Finding the share of Sn replaced by Ge at which Sn2SeS3 (R-3m) reaches the wanted bulk modulus

We want to know at which share of Sn replaced by Ge the bulk modulus of Sn2SeS3 (R-3m) comes to 52.00 GPa, give or take 0.70 GPa. The calculations were done with LDA in the unnamed code. Keep in mind that we can run it at 0, 25, 50, 75 and 100 %, and at no other setting.

The first run, at 100 %, gave 57.23 GPa. The first run was at one end of the available settings, and its result came out too high. That leaves only the settings on one side, so the next run used 75 %, which gives 51.87 GPa. This result is close enough to 52.00 GPa, so no further runs are needed. The search took two runs in total. An interpolation between the runs suggests that exactly 52.00 GPa would be reached near 75.6 %.